Among 10 crystals that contain sulfur, we looked for one with a band gap of 2.2 eV, within 0.1 eV. The band gap was calculated with PBE+U in Elk, candidate by candidate. Before these calculations, the structures were relaxed with PBE. The table below lists the known mean atomic mass of each candidate.

| candidate | structure | mean atomic mass (u) |
|---|---|---|
| ZnCdSeS | P3m1 | 72.2 |
| ZnHgS2 | P3m1 | 82.5 |
| CdS | zinc blende | 72.2 |
| CdZnS2 | P-4m2 | 60.5 |
| Zn2SeS | P-4m2 | 60.4 |
| ZnS | wurtzite | 48.7 |
| Cd2SeS | P-4m2 | 84.0 |
| BeS | zinc blende | 20.5 |
| MgS | zinc blende | 28.2 |
| Zn3CdSe2S2 | Cmm2 | 66.3 |

Among crystals that contain sulfur, a higher mean atomic mass had mostly gone with a smaller band gap in earlier results. We used this to choose.

1. The search began with Zn3CdSe2S2, which gave 1.4 eV.
2. That was too low. So a crystal with a lower mean atomic mass came next: ZnS (wurtzite), with 48.7 u. It gave 2.4 eV.
3. Too high. The next candidate needed a higher mean atomic mass. Zn2SeS had 60.4 u and gave 1.7 eV.

The search ended without a match. The results so far and the search rule put the wanted mean atomic mass between 48.7 u and 60.4 u. No untried candidate lay in that range. The closest result was that of ZnS (wurtzite), at 2.4 eV.